### Band gap across crystals of space group Pmn2_1: finding a suitable candidate

Using PBE0@PBE in GPAW 26.7.0, we calculate the band gap of 12 crystals of space group Pmn2_1 one by one until we find a value within 0.100 eV of 5.326 eV. The structures used here were first relaxed with PBE. The tabulated values were then calculated on those fixed structures. For each candidate the mean atomic mass is known in advance. The values are as follows.

<table>
<tr><th>candidate</th><th>mean atomic mass (u)</th></tr>
<tr><td>Si3Sn</td><td>50.7</td></tr>
<tr><td>SnSiO4</td><td>35.1</td></tr>
<tr><td>TaNbS5</td><td>62.0</td></tr>
<tr><td>TaNbSe5</td><td>95.5</td></tr>
<tr><td>RuGeS</td><td>68.6</td></tr>
<tr><td>In2SeS</td><td>85.2</td></tr>
<tr><td>TaNbO5</td><td>50.6</td></tr>
<tr><td>GaAlN2</td><td>31.2</td></tr>
<tr><td>InHO2</td><td>37.0</td></tr>
<tr><td>SrCaH4</td><td>22.0</td></tr>
<tr><td>AlHO2</td><td>15.0</td></tr>
<tr><td>NaBiSeS</td><td>85.8</td></tr>
</table>

Among crystals of space group Pmn2_1, a higher mean atomic mass has mostly gone with a smaller band gap in earlier results, and this guides which candidate to try next. First up is AlHO2, with a calculated band gap of 8.204 eV. To bring the value down toward the target, we try a higher mean atomic mass. Si3Sn, at 50.7 u, gives 1.369 eV. The last two results, joined by a straight line, indicate a mean atomic mass of about 30.0 u. The next candidate is therefore GaAlN2, whose mean atomic mass of 31.2 u is closest, and the calculation gives 4.693 eV. According to a straight line through the two most recent results, the target corresponds to a mean atomic mass of about 27.5 u. The candidate closest to this value is SrCaH4, with 22.0 u, and it produces 4.743 eV. Result of the search: no match. The values computed so far, read against the search rule, place the required mean atomic mass between 15.0 u and 22.0 u. None of the candidates we have not yet tried lies in that range. The value for SrCaH4, 4.743 eV, was the closest.